Screening crystals that contain selenium for a given bulk modulus

The task is to find, among 13 crystals that contain selenium, one with a bulk modulus within 1 GPa of 34 GPa. Each candidate requires a separate rVV10 calculation in the unnamed plane-wave code.

The table lists the volume per atom of each candidate as obtained in earlier calculations.

```json
[
  {"candidate": "Ge2Sb2Se5", "structure": "P-3m1", "volume per atom (Å³)": 26.230},
  {"candidate": "Ge2SeS", "structure": "Pm", "volume per atom (Å³)": 23.410},
  {"candidate": "GaInSe2", "structure": "R3m", "volume per atom (Å³)": 28.017},
  {"candidate": "PtSn3Se8", "structure": "P-3m1", "volume per atom (Å³)": 25.536},
  {"candidate": "GePb3Se4", "structure": "Pm", "volume per atom (Å³)": 30.851},
  {"candidate": "Ni2PtSe6", "structure": "R-3", "volume per atom (Å³)": 19.915},
  {"candidate": "NbTeSe", "structure": "P-3m1", "volume per atom (Å³)": 25.376},
  {"candidate": "PbSe", "structure": "I4/mmm", "volume per atom (Å³)": 30.410},
  {"candidate": "Ga4Se3S", "structure": "Cm", "volume per atom (Å³)": 24.809},
  {"candidate": "Sc3BiTe2Se4", "structure": "Cm", "volume per atom (Å³)": 27.981},
  {"candidate": "ReSeS", "structure": "R3m", "volume per atom (Å³)": 19.516},
  {"candidate": "GePbSe2", "structure": "R3m", "volume per atom (Å³)": 28.835},
  {"candidate": "ZrSeS", "structure": "Cm", "volume per atom (Å³)": 24.640}
]
```

In earlier results for crystals that contain selenium, the bulk modulus mostly falls as the volume per atom rises: a larger volume per atom goes with a lower bulk modulus. The candidates are chosen accordingly. Starting with Ge2SeS, the calculated bulk modulus is 39 GPa. The result exceeds the target. The next candidate has a larger volume per atom: PtSn3Se8 (25.536 Å³), giving 39 GPa. The value is above the target, which calls for a larger volume per atom. Sc3BiTe2Se4, at 27.981 Å³, gives 34 GPa. With 34 GPa, Sc3BiTe2Se4 meets the target of 34 GPa after three runs.